**Finding a crystal with a set formation energy among crystals that contain bismuth**

The search covers 11 crystals that contain bismuth, looking for a formation energy of -1.904 eV/atom within 0.100 eV/atom. I calculated the formation energy for one candidate at a time, with r2SCAN in VASP 6.6.1. We already have the mean nearest-neighbour distance of each candidate from previous calculations. They are:

| candidate | mean nearest-neighbour distance (Å) |
|---|---|
| SrBi2S6 (P-31m) | 2.6684 |
| InCu3PdBi (P-6m2) | 2.6022 |
| Al2GaBiO6 (R3) | 1.9379 |
| In2Bi (antifluorite) | 3.2301 |
| AlGaBi2 (R3m) | 2.7508 |
| RbBiF4 (R-3m) | 2.3997 |
| Mg4Bi2O (I4/mmm) | 2.4148 |
| ScBi (rock salt) | 3.0069 |
| RbMgBi (P4/nmm) | 3.2585 |
| Li2NbBiO6 (Fm-3m) | 2.1437 |
| Cu3Sn2Bi3 (P4mm) | 2.9359 |

Earlier results for crystals that contain bismuth show that those with a larger mean nearest-neighbour distance mostly have a higher formation energy. That gives a sensible way to choose which candidate to try.

I started with In2Bi, which gives 0.091 eV/atom. This is more than the target, which points toward a smaller mean nearest-neighbour distance. Mg4Bi2O, with 2.4148 Å, gives -0.984 eV/atom. The result is above the target. I therefore moved to a crystal with a smaller mean nearest-neighbour distance, namely Li2NbBiO6 (2.1437 Å), which gives -1.854 eV/atom. That is close enough to -1.904 eV/atom, so the search stops with this crystal.